At which thickness of a film with (010) faces does the mean nearest-neighbour distance of Ni2Pd3PtSi3 (Amm2) reach 2.308 Å, within 0.002 Å? We answer this with PBEsol calculations in the unnamed code. Runs are only possible at the following settings: 5.3, 10.6, 15.8 and 21.1 Å.

At 21.1 Å, the starting point, the result is 2.344 Å. With the first run already at an end of the range and its value too high, there was just one direction left to go. Moving that way to 10.6 Å gave 2.333 Å. The last step went the right way but not far enough, so we continue to 5.3 Å. It gives 2.308 Å. This meets the tolerance, and the search ends here, having taken three runs in total.